At which biaxial strain in the (001) plane does the strain normal to the plane of K2Te (antifluorite) come to 2.166 %, within 0.200 %? We answer this with SevenNet-l3i5+D3(BJ) calculations in SevenNet. Only the settings -2, -1, +1 and +2 % are available for runs.

Run 1 at +1 % gives -0.968 %. So far the result is too low, and a crystal that is stretched in a plane usually gets thinner across it. The search therefore moves to -1 %, giving 1.015 %. By a straight line through the last two points, the target lies near -2.2 %. At -2 %, the closest available, the result is 2.062 %. The target, 2.166 %, is met within tolerance. Search complete.